Question: which of the 13 crystals of 5 elements has an effective hole mass of 1.536 mₑ, within 0.060 mₑ? I calculate the effective hole mass with PBE in VASP, one candidate at a time.

I collect the band gap of each candidate from earlier calculations in the table below.

| candidate | band gap (eV) |
|---|---|
| Hf4SiGeSn2O16 (Pmmm) | 1.9 |
| MgZn4Cd3Se3S5 (Cm) | 1.2 |
| LaHfAlPbO6 (F-43m) | 3.2 |
| Zn2BeCdTe2Se2 (Cmm2) | 1.1 |
| Cs2CdPbBr5Cl (P4/mmm) | 1.5 |
| Na4MgTe2BrCl (I4mm) | 0.6 |
| K4NbVAg2S8 (F222) | 1.4 |
| Lu2AlGaIn2N6 (Pm) | 1.4 |
| Mg2ZnCd2Hg3Te8 (Cm) | 0.4 |
| Al3B3Bi2SbAs3 (Cm) | 0.4 |
| LaScTiSnO6 (F-43m) | 2.4 |
| Mg2Zn2TeSeS2 (Pm) | 1.0 |
| LaLuSc2Al4O12 (C2/m) | 3.7 |

Earlier results for crystals of 5 elements show that those with a larger band gap mostly have a larger effective hole mass. I use this to choose the next candidate.

I begin with MgZn4Cd3Se3S5 and get 0.403 mₑ.

That is below the target. I move to a larger band gap and take LaHfAlPbO6 (3.2 eV), which gives 0.911 mₑ.

Below target, so I go to LaLuSc2Al4O12, with a larger band gap of 3.7 eV, and get 1.520 mₑ.

This is the crystal sought. Search finished after three runs.